The effective electron mass of crystals that contain zinc: a search for a given value

Calculations with WC in SIESTA are performed on one candidate at a time to find which of 11 crystals that contain zinc has an effective electron mass of 0.125 mₑ, within 0.010 mₑ.

For each candidate, the band gap obtained in earlier calculations is given in the table below.

| candidate | structure | band gap (eV) |
|---|---|---|
| ScZnAlO4 | R3m | 3.34 |
| MgZnCd2O4 | Pm | 0.55 |
| HfZnO3 | R-3 | 4.05 |
| Mg2ZnCdO4 | R3m | 1.51 |
| MgZnS2 | P3m1 | 2.49 |
| Zn5Se4S | R3m | 1.43 |
| ZnCdSiO4 | Imma | 1.11 |
| MgZn2CdO4 | I-42m | 0.90 |
| Mg2Zn2Te3Se | Pmm2 | 1.38 |
| Hf2ZnCdO6 | R3 | 3.37 |
| MgZnCdTe3 | P3m1 | 1.12 |

For crystals that contain zinc, it is known from earlier results that the effective electron mass is mostly larger where the band gap is larger. This relation served as a guide in the search.

Calculation of ScZnAlO4 as the first candidate yields 0.400 mₑ.

The result lies above the target. Accordingly, MgZnCd2O4, whose band gap of 0.55 eV is smaller, is calculated next and gives 0.131 mₑ.

This crystal meets the target within the tolerance and is thus the one being looked for.